**The biaxial strain in the (0001) plane at which SiGe (P-6m2) attains a specified minimum direct gap**

For SiGe (P-6m2), the question is which biaxial strain in the (0001) plane yields a minimum direct gap of 1.09 eV, within 0.03 eV. The answer is sought through r2SCAN calculations performed with GPAW 26.7.0. Calculations are available only at the following settings: -1.6, -0.8, 0, +0.8 and +1.6 %.

The first run, at 0 %, gives 0.79 eV.

This is too low. As a single run does not show which direction to take, a second run is made at +1.6 %. It gives 0.52 eV.

From the last two runs, a linear estimate puts the target at approximately -1.78 %. The nearest setting that can be used is -1.6 %, which gives 1.09 eV.

The target is thereby reached within the tolerance, which ends the search after a total of three runs.